**Choosing the biaxial strain in the (10-10) plane at which Ga2AsP (P3m1) attains a required mean nearest-neighbour distance**

At which biaxial strain in the (10-10) plane does the mean nearest-neighbour distance of Ga2AsP (P3m1) reach 2.33 Å, to within 0.01 Å? Calculations with r2SCAN+D3(BJ) in VASP are used to find out. The choice of settings is limited to -3, -2, -1 and 0 %, and no further values can be calculated.

Starting at 0 %, we obtain 2.38 Å. The current value is too high. It is known that stretching a crystal usually moves its atoms apart, so the appropriate next step is −1 %, for which the value is 2.36 Å.

Moving in the same direction, since the last step did not go far enough, we try −2 % and obtain 2.35 Å. The direction was right, but the step fell short, so we continue to −3 %. The result is 2.33 Å. Since this is close enough to 2.33 Å, the search ends at this point.